### Screening crystals that contain gallium by Fermi velocity

Which of 8 crystals that contain gallium has a Fermi velocity of 11.72 ×10⁵ m/s, within 0.40 ×10⁵ m/s? We calculate the Fermi velocity with r2SCAN+rVV10 in VASP 6.6.1, one candidate at a time. Before these calculations, we relax the crystal structures with PBE.

For each candidate, the table gives the known mean atomic mass.

```
candidate          mean atomic mass (u)
GaBBi2 (P3m1)                     124.6
V3Ga (Cmmm)                        55.6
Ga2TeS (R-3m)                      74.8
AlGa (R-3m)                        48.4
GaAlSb2 (Cm)                       85.1
GaSi (I-4m2)                       48.9
Zr2HfGa (Heusler)                 107.7
GaCo (CsCl type)                   64.3
```

Among crystals that contain gallium, a higher mean atomic mass mostly goes with a lower Fermi velocity, according to earlier results. This guides our next pick. The first candidate is GaAlSb2. It gives 9.49 ×10⁵ m/s. The result falls short, so we pick GaCo, whose mean atomic mass is lower at 64.3 u. We obtain 2.64 ×10⁵ m/s. The result for GaCo moves away from the target, against the rule of thumb, so the mean atomic mass does not decide everything. We need a higher value, so we choose AlGa, with a lower mean atomic mass of 48.4 u. Its result is 14.46 ×10⁵ m/s. The last two results, on a straight line, place the target at a mean atomic mass near 52.1 u. GaSi lies closest with 48.9 u and gives 11.53 ×10⁵ m/s. With this crystal the search is complete after four runs, since it is the one we are looking for.